Calculations with PET-OMAD-S in UPET are used, one candidate at a time, to find which of 13 crystals of space group Pmc2_1 reaches a bulk modulus of 149.8 GPa, allowing 4.0 GPa.

Earlier calculations have already provided the formation energy of every candidate, summarised in the table that follows.

| candidate | formation energy (eV/atom) |
|---|---|
| ZrHfIn2 | -0.16 |
| NbPt2Si3 | -0.73 |
| Zr2WMoSi4Ge4 | -0.35 |
| ZrTaSi2 | -0.77 |
| AlTlPN | -0.20 |
| VPt2Si3 | -0.68 |
| IrRuGe2 | -0.31 |
| Pt4Si3Ge | -0.68 |
| GaAlSb2 | -0.11 |
| ZrNbSi2 | -0.85 |
| ZrVSi2 | -0.65 |
| TaNbN2 | -0.91 |
| ScVSiGe | -0.52 |

Earlier results for crystals of space group Pmc2_1 point to a tendency for the bulk modulus to be lower when the formation energy is higher, and the search makes use of this.

The first candidate is NbPt2Si3, with a calculated bulk modulus of 181.9 GPa. Since the result lies above the target, the next candidate should have a higher formation energy. The crystal ScVSiGe, with -0.52 eV/atom, gives 127.8 GPa. A linear estimate through the previous two points places the target at a formation energy near -0.61 eV/atom. Of the untried candidates, ZrVSi2 with -0.65 eV/atom lies closest and comes out at 152.0 GPa. The crystal ZrVSi2 meets the target with 152.0 GPa, after three runs.